Finding the strain along [100] under uniaxial stress at which Pd4SiGe3 (I4mm) reaches a given volume per atom

The volume per atom of Pd4SiGe3 (I4mm) should reach 15.602 Å³, within 0.010 Å³. The strain along [100] under uniaxial stress needed for this is found from PBE calculations in VASP 6.6.1. Calculations are available only at the following settings: -2.4, -1.6, -0.8 and 0 %.

Starting at 0 %, the value comes out as 15.736 Å³. The value so far is too high. Since stretching a crystal usually gives it more volume, the next run uses −1.6 %, which gives 15.599 Å³. This is within the tolerance, which ends the search after two runs. Interpolation between the runs places exactly 15.602 Å³ at about −1.565 %.